This section asks which strain along [0001] under uniaxial stress gives Hg5Se4S (R3m) a transverse strain of 0.7 %, within 0.1 %, and answers it with r2SCAN calculations in VASP. Calculations can be done at -2, -1, +1 and +2 % and at no other setting.

The first run, at +2 %, gives −0.6 %.
It is known that a crystal that is stretched in one direction usually shrinks across it. With the current value too low, the search continues at −1 %, which yields 0.3 %.
By a linear estimate from the last two runs, the target lies at about −2.3 %. The next run is at −2 %, the nearest available setting, and gives 0.7 %.
The result lies close enough to 0.7 %, so the search stops after three runs.

The following table gives each of these runs in order of execution.

| strain (%) | transverse strain (%) |
|---|---|
| 2 | −0.6 |
| −1 | 0.3 |
| −2 | 0.7 |